Which biaxial strain in the (010) plane brings the band gap of Zr2TiGeO8 (Cm) to a set value

At which biaxial strain in the (010) plane does Zr2TiGeO8 (Cm) have a band gap of 3.066 eV, within 0.008 eV? To find out, we run PBEsol calculations in VASP at several settings. Calculations are available only at -3.6, -2.4, -1.2 and 0 %, so the answer has to be chosen from among these settings.

The search opens with a run at 0 %, which gives 2.961 eV. We started at one end of the available settings, and the value there is too low. Only the settings on the opposite side can help, so the next run uses -1.2 % and yields 3.009 eV. A linear estimate based on the last two runs gives about -2.6 %. The nearest possible setting, -2.4 %, yields 3.063 eV. That is close enough to the target, and the search is complete after three runs.